Finding the pressure that gives Sc2Ge2O7 (C2/m) a chosen lattice parameter b

My aim was to find the pressure for which the lattice parameter b of Sc2Ge2O7 (C2/m) comes to 8.7295 Å with an accuracy of 0.0200 Å. I did this with HSE06 in VASP. The settings available to me were 0, 3, 6, 9 and 12 GPa, and no others.

I began with a run at 3 GPa, which gave 8.6540 Å.

The value so far was too low. Since pressure usually shortens the lattice parameters, I moved to 0 GPa, which gave 8.7298 Å.

That is close enough to the target of 8.7295 Å, and the search ended after two runs.

Between the runs, the value should pass exactly 8.7295 Å at about 0.01 GPa, according to an interpolation.